A target density among crystals that contain tungsten

Among 10 crystals that contain tungsten, which one has a density of 8.7 g/cm³, within 0.1 g/cm³? We calculate the density one candidate at a time with PBE+D3(BJ) in GPAW.

We already know the mean atomic mass of all the candidates:

| candidate | mean atomic mass (u) |
|---|---|
| WMoTeSe3 (P3m1) | 107 |
| CrWSe2S2 (P3m1) | 76 |
| W2SnS6 (P3m1) | 75 |
| W2Mo2Te3Se5 (P3m1) | 111 |
| W3SnTe4S4 (P3m1) | 109 |
| W3MoSe8 (P6_3/mmc) | 107 |
| WMoS4 (P-3m1) | 68 |
| NbWMo2Se8 (Pmm2) | 92 |
| W2MoSe3S3 (Cm) | 89 |
| Nb2W2TeSeS6 (Pm) | 79 |

So, going by earlier results for crystals that contain tungsten, a higher mean atomic mass mostly means a higher density, and that is how the candidate is chosen.

Our first pick is CrWSe2S2. It comes out at 7.1 g/cm³. We're below the target, so we pick WMoTeSe3, whose mean atomic mass of 107 u is higher. That gives 8.6 g/cm³. With that result, close to 8.7 g/cm³, this crystal is the one the search was looking for.